In search of the right pressure: the density of states near the Fermi level of VGa3 (Pm-3n)

My question here is simple: what pressure brings the density of states near the Fermi level of VGa3 (Pm-3n) to 0.84 states/eV per atom, give or take 0.01 states/eV per atom? To find out, I ran WC calculations in FLEUR. Before these calculations, I had relaxed the crystal structures with PBEsol. Only the following settings could be computed: 0, 10, 15 and 20 GPa.

The first calculation, at 0 GPa, comes out at 1.15 states/eV per atom. At the edge of the available range, the first setting gives a value above the target. The search is thus restricted to one side. Setting 10 GPa is tried next and yields 0.84 states/eV per atom. That result lies within the tolerance, so two runs were all it took.